**Finding the pressure that gives TiSe2 (CdI2 type) a chosen Fermi velocity**

Target: a Fermi velocity of 4.347 ×10⁵ m/s for TiSe2 (CdI2 type), within 0.040 ×10⁵ m/s. The setting to vary is the pressure. All runs use LDA in Elk. The crystal structures were relaxed beforehand with r2SCAN+D3(BJ). The search is limited to 0, 1.5, 3 and 6 GPa. Runs cannot be made at any other setting.

The first run is at 0 GPa. It gives 3.631 ×10⁵ m/s. No setting lies past the one used first. That first value was too low. The search can therefore move in one direction only. It moves to 3 GPa, which gives 4.081 ×10⁵ m/s. A linear estimate from the last two runs points to about 4.8 GPa. The closest setting that can be used is 6 GPa. The result there is 4.366 ×10⁵ m/s. That is close enough to 4.347 ×10⁵ m/s. No further runs are needed.